The aim here is to find the biaxial strain in the (001) plane at which the phonon-limited resistivity at 300 K of LaS (rock salt) equals 16.86 μΩ cm to within 0.20 μΩ cm. The calculations use r2SCAN as implemented in the unnamed code. Calculations are available only at -2, -1, 0, +1 and +2 %.

At +1 %, the starting point, the value is 18.76 μΩ cm. The value exceeds the target, but one run alone does not reveal the direction to go. A second run at −1 % gives 17.00 μΩ cm. The result is close enough to 16.86 μΩ cm to lie within the tolerance, so the search stops here.